The question addressed here is what pressure gives BaSnN3 (cubic perovskite) a mean nearest-neighbour distance of 2.287 Å, within 0.002 Å. It is answered by a sequence of PET-MAD-S 1.6 calculations in UPET. Calculations are available only at the following settings: 0, 1.5, 3 and 6 GPa.

The first run, at 0 GPa, gives 2.296 Å. So far the result is too high. It is known that pressure usually brings the atoms closer together. The search therefore moves to 3 GPa, which yields 2.279 Å. From the last two runs, a linear estimate puts the target at about 1.6 GPa. Of the settings available, 1.5 GPa lies closest, and there the result is 2.287 Å. With 2.287 Å at 1.5 GPa, the target is reached. The search required three runs.